The task is to find, among 11 crystals that contain indium, a crystal with an elastic constant C12 of 30.23 GPa within 4.00 GPa. We use PET-OMat-S in UPET 0.3.1 and treat the candidates one by one.

Earlier calculations give the volume per atom of each candidate, as the following table lists.

```json
[
  {"candidate": "AlIn2Sb3 (I-4m2)", "volume per atom (Å³)": 34.280},
  {"candidate": "GaIn4As3N2 (R3m)", "volume per atom (Å³)": 22.938},
  {"candidate": "GaInN2 (P3m1)", "volume per atom (Å³)": 13.904},
  {"candidate": "Cr4GaIn (P4/nmm)", "volume per atom (Å³)": 13.722},
  {"candidate": "NaEuInHg (P4/nmm)", "volume per atom (Å³)": 28.204},
  {"candidate": "In6TeSe2S12 (I4/m)", "volume per atom (Å³)": 26.831},
  {"candidate": "Ga2In3 (I4/mmm)", "volume per atom (Å³)": 24.461},
  {"candidate": "MnInPt (P6_3/mmc)", "volume per atom (Å³)": 17.549},
  {"candidate": "MnIn2FeCu4 (R-3m)", "volume per atom (Å³)": 14.616},
  {"candidate": "YIn2N3 (P-3m1)", "volume per atom (Å³)": 13.590},
  {"candidate": "InPd2BiSb2 (R3m)", "volume per atom (Å³)": 24.410}
]
```

The choice of the next candidate follows a trend seen in earlier results for crystals that contain indium: a larger volume per atom mostly comes with a lower elastic constant C12.

The search starts with Cr4GaIn. Its elastic constant C12 is 74.78 GPa.

Too high a value calls for a larger volume per atom. With 17.549 Å³, MnInPt fits, and its calculation yields 170.78 GPa.

Here MnInPt departs from the expected trend and moves away from the target, so more than the volume per atom matters. The search continues. We are above the target and move to AlIn2Sb3, whose volume per atom of 34.280 Å³ is larger. This gives 17.40 GPa.

This result is too low, so we turn to a crystal with a smaller volume per atom: NaEuInHg, whose volume per atom is 28.204 Å³. It gives 9.21 GPa.

The rule of thumb fails for NaEuInHg, whose result lies further from the target. The volume per atom therefore does not determine everything, and we carry on. Since the result falls short of the target, the next candidate has a smaller volume per atom. We take Ga2In3 (24.461 Å³) and find 28.55 GPa.

Here the result agrees with the target of 30.23 GPa, which identifies this crystal as the one sought.